To find the biaxial strain in the (0001) plane at which Hf4AlN3 (P6_3/mmc) had a volume per atom of 13.24 Å³, within 0.02 Å³, a series of PBEsol calculations was run in VASP 6.6.1. Runs could be performed only at -1, -0.5, 0, +0.5 and +1 %.

The search began at 0 %, which gave 13.34 Å³. At this stage the result was too high. It is known that stretching a crystal usually gives it more volume, so the search moved to -0.5 %. There the value was 13.25 Å³. The result lay within the tolerance of the target, so the search for 13.24 Å³ was complete after two runs.